Using PBEsol in GPAW 26.7.0, we look for the pressure at which NaF (rock salt) has a maximum zone-centre phonon frequency without LO shift of 272.99 cm⁻¹, give or take 3.00 cm⁻¹. The settings we can compute are limited to 0, 1.5, 3 and 4.5 GPa.

The first run, at 0 GPa, gives 247.74 cm⁻¹. A first run at the outermost setting gave a value that was too low. The only way to go from there is toward the other end, so we tried 3 GPa next and got 280.39 cm⁻¹.

Since the target falls between the runs at 0 GPa and 3 GPa, the next run is at 1.5 GPa, in between. That gives 264.68 cm⁻¹. Between 1.5 GPa and 3 GPa the result crosses the target of 272.99 cm⁻¹, but there is no setting between them to try, and neither result is within the tolerance. The best we have is 3 GPa, at 280.39 cm⁻¹. A linear estimate puts the crossing near 2.3 GPa.